Here the pressure is varied until the density of LaAlO3 (R-3c) comes to 7.65 g/cm³, allowing 0.06 g/cm³ either way. Each run is an r2SCAN calculation in the unnamed code. The set of settings is fixed at 0, 9, 18, 30 and 45 GPa, and runs outside that set are not possible.

At 9 GPa the result is 6.79 g/cm³.

So far the result is too low, and because pressure raises the density, the search moves to 30 GPa. That run gives 7.32 g/cm³.

Fitting a straight line to the last two runs gives roughly 43.1 GPa. Taking the nearest available setting, 45 GPa, the result is 7.63 g/cm³.

This result is close enough to 7.65 g/cm³, and the search ends after three runs.